A crystal with an electron affinity of 3.94 eV (tolerance 0.07 eV) is sought among 9 films that contain tellurium. Each candidate is calculated in turn, using r2SCAN in VASP 6.6.1. The crystal structures had been relaxed beforehand with PBE.

The band gap of each candidate, taken from earlier calculations, is listed below.

| candidate | crystal structure | film | band gap (eV) |
|---|---|---|---|
| Pb2TeS(11-20) | R-3m | 8.9 Å | 1.5 |
| Na2Te(010) | Pnma | 9.6 Å | 2.2 |
| Pd2TeSe3(100) | P2_1 | 12.1 Å | 0.6 |
| BiSb3Te3Se3(010) | Cm | 8.3 Å | 1.1 |
| PbTe(001) | rock salt | 13.1 Å | 1.4 |
| PtTeS(11-20) | P3m1 | 3.8 Å | 0.8 |
| Cd5Te4S(11-20) | R3m | 9.2 Å | 1.8 |
| CaHfTeO2(100) | I4mm | 7.6 Å | 1.4 |
| GeSnSb2Te5(010) | Cm | 6.2 Å | 0.8 |

Previous results show that, for films that contain tellurium, the band gaps and electron affinities mostly move in opposite directions: a larger band gap goes with a smaller electron affinity. The choice was made accordingly. CaHfTeO2(100) is calculated first: 1.73 eV. Below target, hence a candidate with a smaller band gap: Pd2TeSe3(100) (band gap 0.6 eV) gives 4.36 eV. Since the result is too high, PtTeS(11-20) follows, its band gap being larger at 0.8 eV. It gives 4.07 eV. Too high. Next is BiSb3Te3Se3(010), whose band gap is larger (1.1 eV). Result: 4.00 eV. This matches the target within the tolerance, and the search ends with this crystal.